### The density across crystals of four elements: a search for a set value

Which of 16 crystals of four elements has a density of 3.888 g/cm³, within 0.300 g/cm³, is determined by calculating the density of one candidate at a time with MACE-MPA-0 in MACE.

The following table lists the mean atomic mass, already known, for each candidate.

| candidate | structure | mean atomic mass (u) |
|---|---|---|
| NaLaTi2S6 | Amm2 | 45.00 |
| ZrHfNb2Si4 | Pmm2 | 70.98 |
| AlIn4As2P3 | Cm | 72.90 |
| Cs4TiSnI12 | R-3m | 123.39 |
| Al2In2As3P | Fmm2 | 67.42 |
| GaInAu2S4 | I-4 | 88.34 |
| Ga2CuAuO4 | P-6m2 | 57.99 |
| AlGaAsP | P-4m2 | 50.65 |
| NaSn2BiO6 | R3 | 56.54 |
| TaNb2AlW4 | P4/mmm | 141.14 |
| Sc2CdSi2O8 | P-3c1 | 29.73 |
| La2ZnMoO6 | R-3 | 53.51 |
| KHf2AlO6 | P4/mmm | 51.91 |
| NbAlCuPt | F-43m | 94.63 |
| AlNi12SiGe2 | I4/mmm | 56.54 |
| Hf2TiC2N | P-3m1 | 73.81 |

Within crystals of four elements, earlier results associate a higher mean atomic mass mostly with a higher density, which guides the choice. The first calculation, for TaNb2AlW4, gives 14.036 g/cm³. As the result lies above the target, AlGaAsP is chosen next for its lower mean atomic mass of 50.65 u. It yields 3.810 g/cm³. The value is within the tolerance of the target, so this is the crystal that was looked for, and two runs were needed.